## Finding the right biaxial strain in the (0001) plane for a chosen maximum zone-centre phonon frequency without LO shift in TiPbBi2O6 (R3)

We look for the biaxial strain in the (0001) plane that gives TiPbBi2O6 (R3) a maximum zone-centre phonon frequency without LO shift of 594.6 cm⁻¹, within 1.0 cm⁻¹. Each run is a PBEsol calculation in VASP 6.6.1. Runs were possible at a fixed set of settings only. These were -1, 0, +1 and +2 %.

A first calculation at 0 % gives 603.8 cm⁻¹. That is too high. One run does not show which way to go, so we try -1 %. It gives 611.9 cm⁻¹. A straight line through the last two runs hits the target at about +1.1 %. The nearest available setting is +1 %. It gives 594.6 cm⁻¹. That meets the target of 594.6 cm⁻¹, so the search is over.